Using PET-OMAD-S in UPET 0.3.1, we search for the strain along [010] under uniaxial stress at which the volume per atom of Co3NiSi8 (C2/m) equals 12.506 Å³, give or take 0.005 Å³. Since calculations could be done at -1, -0.5, 0, +0.5 and +1 % only, the question must be answered among these values.

The search opens with a run at 0 %, which gives 12.560 Å³. The value so far is too high. Since stretching a crystal usually gives it more volume, the next setting to try is -0.5 %, which gives 12.534 Å³.

From a straight line through the two latest points, the target should lie at roughly -1.04 %. A run at -1 %, the nearest setting to this, yields 12.509 Å³. We have thus reached 12.506 Å³ within the tolerance, and the search finishes here.